## Biaxial strain in the (0001) plane required for a target volume per atom in TaNbC2 (P-6m2)

Task: find the biaxial strain in the (0001) plane at which the volume per atom of TaNbC2 (P-6m2) reaches 11.232 Å³, within 0.020 Å³. Calculations with r2SCAN+SOC in the unnamed code answer this. The answer must come from runs at -2.4, -1.6, -0.8 and 0 %, since these are the only settings that can be computed.

At 0 %, the result is 11.542 Å³. The current value is too high, and stretching a crystal usually gives it more volume. The search therefore moves to −0.8 %. The result there is 11.389 Å³.

A linear estimate from the last two runs puts the target at about −1.62 %. The run at −1.6 %, the closest setting, gives 11.239 Å³. The search ends at −1.6 %: 11.239 Å³ meets 11.232 Å³, after three runs.